Matching a target band gap within films that contain aluminium

We search among 9 films that contain aluminium for a crystal with a band gap of 1.1 eV, within 0.1 eV. We calculate the band gap for one candidate at a time with PBE in Quantum ESPRESSO. The table below gives the mean nearest-neighbour distance of every candidate from earlier calculations.

| candidate | crystal structure | film | mean nearest-neighbour distance (Å) |
|---|---|---|---|
| YScAlN3(11-20) | P3m1 | 9.6 Å | 2.0515 |
| Al3Cu2(10-10) | P-3m1 | 7.2 Å | 2.4865 |
| GaAlN2(010) | Pmc2_1 | 16.5 Å | 1.8950 |
| ScAlO3(001) | C2/m | 11.5 Å | 1.8256 |
| Al2PN(10-10) | R-3m | 4.6 Å | 2.0064 |
| LaAlCu2O4(11-20) | – | 8 Å, Al at the surface | 1.9279 |
| NbAlRu2(110) | P4/mmm | 4.4 Å | 2.5776 |
| ScAlGaN3(11-20) | P3m1 | 7.6 Å | 2.0127 |
| Al4CuRu(100) | I422 | 9.0 Å | 2.5221 |

The choice of candidates follows a trend seen in earlier results for films that contain aluminium. In these, a larger mean nearest-neighbour distance usually comes with a smaller band gap.

1. The first candidate is NbAlRu2(110), whose band gap comes out at 0.0 eV.
2. This is too low, so we turn to a crystal with a smaller mean nearest-neighbour distance: Al3Cu2(10-10), with a mean nearest-neighbour distance of 2.4865 Å, gives 0.0 eV.
3. The result lies below the target, which points to YScAlN3(11-20) with its smaller mean nearest-neighbour distance of 2.0515 Å. It yields 1.1 eV.

This makes it the crystal sought, and the search stops here.